The question now is at which pressure the band gap of Li2Te (antifluorite) reaches 4.29 eV, to within 0.01 eV. I answer it with B3LYP calculations in PySCF 2.15.1. The geometries used here come from an earlier relaxation with r2SCAN, which is a different method. Runs are possible at 0, 0.5, 1 and 2 GPa, and at no other settings.

Starting at 0 GPa, I find 4.37 eV.

My first run used a setting at one end of the range, and the value came out too high. That leaves settings on one side only, so I try 0.5 GPa next, which gives 4.35 eV.

From a straight line through the two latest points I estimate about 2.00 GPa. So I run at 2 GPa, the nearest setting available, and find 4.29 eV.

That is within the tolerance, so I stop here.